Calculations with PET-OMAD-S (UPET) are used to find the pressure that brings the change in volume per atom of HfPbSO2 (P4/mmm) to −3.737 %, within 0.200 %. Calculations are available only at the following settings: 2.5, 5, 7.5 and 10 GPa.

An initial run at 10 GPa gives −6.804 %. An extreme setting was tried first. Its result was too low, which leaves only the settings on one side of it. Of these, 5 GPa is run next and gives −3.714 %. This agrees with the target within the tolerance. The search ends after two runs. Interpolating between the calculated points, −3.737 % is reached at about 5.04 GPa.